To find the pressure at which the volume per atom of BN (zinc blende) comes to 5.80 Å³ (within 0.01 Å³), I did a series of GFN1-xTB calculations with tblite 0.8.0. Only 0, 2, 4 and 6 GPa are available as settings for these runs.

The run at 4 GPa came first, with 5.83 Å³. With the current value too high, and given that pressure lowers the volume per atom, the sensible next step was 6 GPa. It produced 5.80 Å³. Since that falls inside the tolerance, no further runs were needed. In total it took two runs.